### Which of the crystals of two elements has the minimum direct gap we want

Among 14 crystals of two elements, is there one whose minimum direct gap comes to 5.381 eV, within 0.200 eV? The minimum direct gap of each candidate is worked out in turn, using G0W0@PBE in VASP 6.6.1. The crystal structures had already been relaxed with rev-vdW-DF2 before these calculations were made. What we do know beforehand is the mean atomic mass of every candidate, as follows.

```
candidate          mean atomic mass (u)
BN (R3m)                          12.41
BN (zinc blende)                  12.41
GaN (zinc blende)                 41.87
BN (Fmm2)                         12.41
PbS (rock salt)                  119.63
HfSe2 (CdI2 type)                112.14
SnSe2 (CdI2 type)                 92.22
SeBr (Aea2)                       79.44
GeTe (rock salt)                 100.11
MoO3 (Cmcm)                       35.99
BrF3 (Cmc2_1)                     34.22
AlN (P6_3/mmc)                    20.49
WSe2 (P6_3/mmc)                  113.93
InBr (Cmcm)                       97.36
```

Previous results for crystals of two elements suggest a useful rule: where the mean atomic mass is higher, the minimum direct gap is mostly smaller. The search makes use of this.

1. The first candidate is HfSe2, with a minimum direct gap of 2.222 eV.
2. The result falls short, pointing to a crystal with a lower mean atomic mass. We take SeBr, at 79.44 u, and obtain 2.165 eV.
3. Contrary to the rule of thumb, SeBr takes us further from the target, a reminder that the mean atomic mass is not the whole story. We carry on. To bring the value up, the next choice has a lower mean atomic mass: BrF3, at 34.22 u, giving 5.407 eV.

That settles it: this is the crystal that meets the target of 5.381 eV.